This entry records a search over biaxial strain in the (001) plane for Al3GaIn2N6 (Cm). The target is an in-plane stress of 2.02 GPa, within 0.40 GPa, and each run is a PBE calculation in VASP. The available runs cover -1.5, -0.75, +0.75 and +1.5 % and nothing in between.

Starting at -1.5 %, I obtain -4.66 GPa. With the value too low, I used what is known from physics: more stretching needs more tensile stress. That pointed me to -0.75 %, and the run gave -2.27 GPa. From a straight line through the last two runs I expect the target near +0.60 %, so I go to +0.75 %, the closest available. The result is 2.20 GPa. That is close enough, so no further runs were needed.